### The density of crystals that contain germanium: locating a crystal with a wanted value

Here it is shown how one of 11 crystals that contain germanium can be found with a density within 0.200 g/cm³ of 5.563 g/cm³. Each calculation is made with PBEsol in VASP 6.6.1 and covers a single candidate. The mean atomic mass of each candidate is already known and is listed in the following table.

```
candidate	mean atomic mass (u)
Si3Ge2PbC2 (Pm)	57.59
W2MoSi3Ge3 (C2)	85.09
FeCo2Ge (Heusler)	61.59
Ge2C3 (R3m)	36.26
SiGe4 (R-3m)	63.72
TiNiGePb (Pmn2_1)	96.60
ScTaGe2O8 (I-4)	41.60
Ge2SnPb5C2 (R3m)	132.40
ZrGe2 (Cmcm)	78.83
Sc2ZnGeO6 (I4/m)	32.39
HfGe3O8 (P2)	43.70
```

Earlier results for crystals that contain germanium show that those with a higher mean atomic mass mostly have a higher density. This is used to guide the choice of the next candidate.

To begin with, the density of TiNiGePb is calculated. It is 9.005 g/cm³. A lower mean atomic mass should bring the value down, so ScTaGe2O8 is chosen, with 41.60 u. Its result is 6.933 g/cm³. The value is too high. The next candidate is therefore Sc2ZnGeO6, whose mean atomic mass of 32.39 u is lower, and 5.189 g/cm³ is found for it. By a linear estimate through the last two points, a mean atomic mass of about 34.37 u would be needed. Of the candidates not yet calculated, Ge2C3 comes nearest, at 36.26 u, and its result is 5.455 g/cm³. This result lies within the tolerance, and the search among the crystals is stopped here after four runs.